At what share of B replaced by C does TaZnB4 (Pmmm) reach a lattice parameter a of 3.07 Å, within 0.01 Å? Calculations with PET-MAD-S 1.6 in UPET 0.3.1 can answer that, as follows. Runs can be set up at 0, 3.12, 6.25 and 12.5 %, but not at any setting other than these.

A first run at 12.5 % comes out at 2.99 Å. At an end of the range, the first value was too low. There is nothing further out to try, so the search steps inward to 3.12 %, where the value is 3.05 Å. The last step went the right way but not far enough, so the next run is at 0 %, further on. It gives 3.07 Å. That is within tolerance of the target, so the search stops here.